Finding the pressure at which SiGe2SnO8 (Imm2) reaches the wanted minimum direct gap

To see where the minimum direct gap of SiGe2SnO8 (Imm2) comes to 3.132 eV within 0.030 eV, I varied the pressure and calculated each case with r2SCAN in VASP 6.6.1. I can't choose the setting freely. The runs can be done at 0, 4, 8 and 12 GPa and at no other values.

I began with 0 GPa, which gave 2.598 eV.
The value from my first run was too low, and that run had used the last setting available in that direction. That left one side only, so I tried 4 GPa and got 2.788 eV.
A linear estimate from the two latest runs gives about 11.2 GPa. The nearest available setting is 12 GPa, and there the result was 3.147 eV.
This is close enough to 3.132 eV, and the search ended with that run.